The aim is to find which of 13 crystals that contain carbon has a band gap of 1.52 eV, within 0.20 eV, calculating one candidate at a time with G0W0@PBE in VASP. The crystal structures used here had been relaxed beforehand with PBE. The mean atomic mass is already known for each candidate and is listed below.

| candidate | structure | mean atomic mass (u) |
|---|---|---|
| SiSnC2 | P3m1 | 43 |
| HfTiSi2C4 | P3m1 | 41 |
| HfC | P6_3mc | 95 |
| Si4GeC5 | P3m1 | 25 |
| SiC | wurtzite | 20 |
| GeSiC2 | P-4m2 | 31 |
| CO2 | P4_12_12 | 15 |
| SiC3 | P-4m2 | 16 |
| SiC3 | P6_3mc | 16 |
| HfSi4C5 | P3m1 | 35 |
| Sc2GaInCd2C4 | I-42m | 55 |
| SnCO4 | I-4 | 32 |
| Ti2CO6 | C222 | 23 |

Guiding the choice is a rule from earlier results for crystals that contain carbon: as mean atomic mass rises, band gap mostly falls. The search begins with Ti2CO6, which gives 5.38 eV. Since the result is above the target, Sc2GaInCd2C4 is chosen next for its higher mean atomic mass of 55 u. Its result is 0.67 eV. Next, SiSnC2 is chosen, since its mean atomic mass of 43 u lies nearest to the 49 u given by a straight line through the last two results. It gives 1.63 eV. With this result the crystal that was looked for has been found.